Among 12 crystals that contain gallium, we seek one with a minimum direct gap of 3.66 eV within 0.10 eV. The minimum direct gap is calculated for one candidate at a time with r2SCAN in GPAW 26.7.0. All calculations were performed on structures previously relaxed at the LDA level. The table below lists the previously known mean atomic mass of each candidate.

| candidate | mean atomic mass (u) |
|---|---|
| GaInP2 (P-4m2) | 61.6 |
| GaIn3P4 (P-43m) | 67.3 |
| GaIn3Sb4 (P-43m) | 112.7 |
| GaInP2 (Pmn2_1) | 61.6 |
| LuGaIn2O6 (R3) | 57.0 |
| ZnGa2Se2S2 (Cmm2) | 61.0 |
| Al2GaInO6 (P-3m1) | 33.5 |
| GaAlAs2 (Cm) | 61.6 |
| AlGa2InS6 (R3) | 47.4 |
| Ga4Sb2AsP (I-4) | 78.5 |
| Al2GaInN4 (P-42m) | 36.8 |
| NaGaF4 (R-3m) | 28.1 |

Among crystals that contain gallium, previous calculations indicate that a higher mean atomic mass generally accompanies a smaller minimum direct gap, and the selection is made accordingly.

1. The first candidate is NaGaF4, with a calculated minimum direct gap of 5.79 eV.
2. This result is too high, so a crystal with a higher mean atomic mass is chosen next: GaInP2 (Pmn2_1), with a mean atomic mass of 61.6 u. It gives 1.39 eV.
3. From a straight line through the last two results, a mean atomic mass of about 44.3 u is expected to meet the target. The remaining candidate nearest to this is AlGa2InS6, at 47.4 u, giving 1.92 eV.
4. With the result too low, Al2GaInO6 is selected for its lower mean atomic mass (33.5 u). Its calculated value is 3.69 eV.

Its result meets the target of 3.66 eV, so this is the crystal that was looked for.